The question is which biaxial strain in the (0001) plane gives Y (hcp) a Fermi velocity of 2.60 ×10⁵ m/s, within 0.01 ×10⁵ m/s. It was answered by calculations with LDA in Elk. Be aware that the structures were not relaxed with the same method. The relaxation was done earlier with r2SCAN. Bear in mind that we can only look at -2, -1, 0, +1 and +2 %, since those are the settings for which runs can be done here.

Starting from 0 %, the first result is 2.53 ×10⁵ m/s.

Too low so far, and one point is not enough to choose a direction. The second run, at +1 %, gives 2.60 ×10⁵ m/s.

This is within the tolerance of the target, so the search stops here after two runs.